Searching crystals that contain indium for a wanted band gap

This entry searches 11 crystals that contain indium for one with a band gap of 2.713 eV, allowing 0.060 eV. I calculate candidates in turn with LDA, using VASP. The structures used here come from earlier relaxations with PBE.

Each candidate's mean atomic mass is already available and appears in the table below.

```
candidate           mean atomic mass (u)
ScInS3 (P6_3/mmc)                   51.2
InB2Sb3 (P3m1)                      83.6
AlIn4Sb3P2 (R3m)                    91.3
ScAlGa2In4N8 (C2)                   48.9
AlInSiGeO7 (P1)                     32.2
Al3In5P4N4 (P3m1)                   52.2
Sc4InN5 (I4/m)                      36.5
In2CS (R3m)                         68.4
YScAlInN4 (Cm)                      41.5
In2CdSe4 (I-4)                      94.0
Rb2InAuI6 (P4/mmm)                 124.4
```

For crystals that contain indium, those whose mean atomic mass is higher have mostly had a band gap that is smaller, according to earlier results. That guides which candidate comes next.

1. The calculation for YScAlInN4, the first candidate, gives 1.614 eV.
2. That is too low, so the next candidate should have a lower mean atomic mass: AlInSiGeO7, with 32.2 u. It gives 2.695 eV.

The search is complete after two runs, since this crystal is the one that was looked for.